### Finding a crystal with a target lattice parameter a among crystals of space group P3m1 that contain carbon

Here we search among 13 crystals of space group P3m1 that contain carbon for a crystal with a lattice parameter a of 3.1939 Å, give or take 0.0500 Å. Each candidate is calculated separately with rev-vdW-DF2 in VASP.

To guide the search, we use the mean atomic mass, which is already known for every candidate and is listed in the following table.

```
candidate	mean atomic mass (u)
Si2SnC3	35
Si7Ge4SnC4	41
Pb2Te5SeC	127
TiSi3C4	23
Ge2Sn3C	86
GePb4C3	117
GeAs2Te5C	97
Zr3Si3Ge2C4	46
Ge2Te5SeC	97
Nb2Mo2CO3	55
Si4Ge2SnC3	41
Si3GeC2	30
SiPb7C8	98
```

We can let earlier results guide the search. Among crystals of space group P3m1 that contain carbon, those with a higher mean atomic mass have mostly also shown a larger lattice parameter a.

A first calculation for GePb4C3 gives 3.8946 Å.

Since the result is too high, the next candidate should have a lower mean atomic mass. Nb2Mo2CO3, at 55 u, gives 2.8608 Å.

From a linear estimate based on the last two results, the target lies at a mean atomic mass of about 75 u. Among those left, Ge2Sn3C is nearest (86 u) and gives 3.5395 Å.

This is where the search finishes, and it finishes without finding the crystal we wanted. From what we have learned so far, and following the rule behind the search, its mean atomic mass ought to fall between 55 u and 86 u. None of the remaining candidates has a mean atomic mass in that interval, so no further runs are needed. For reference, the best result came from Nb2Mo2CO3, at 2.8608 Å.